For Al2FeF9 (P-3m1), the biaxial strain in the (0001) plane is varied until the mean nearest-neighbour distance comes to 1.8380 Å, within 0.0010 Å. The calculations use PET-OMat-S in UPET. Calculations are limited to -2, -1, 0, +1 and +2 %.

The first run, at 0 %, gives 1.8330 Å. Because stretching a crystal usually moves its atoms apart, a value that is too low calls for a move toward +1 %. That run gives 1.8384 Å.

That meets the target of 1.8380 Å. Search complete. Between the runs, an interpolation puts exactly 1.8380 Å at about +0.93 %.